Calculations with AM05 in SIESTA are used to find the biaxial strain in the (001) plane for which ZnCd2S3 (I-4m2) attains a density of 4.688 g/cm³, to within 0.010 g/cm³. The settings considered here are restricted to -3, -1.5, 0, +1.5 and +3 %.

An initial run is made at −1.5 % and results in 4.628 g/cm³. It is known that stretching a crystal usually lowers its density. With the current value too low, the calculation was therefore repeated at −3 %, which yielded 4.685 g/cm³. The target is thus reached within the tolerance, and the search was completed after two runs.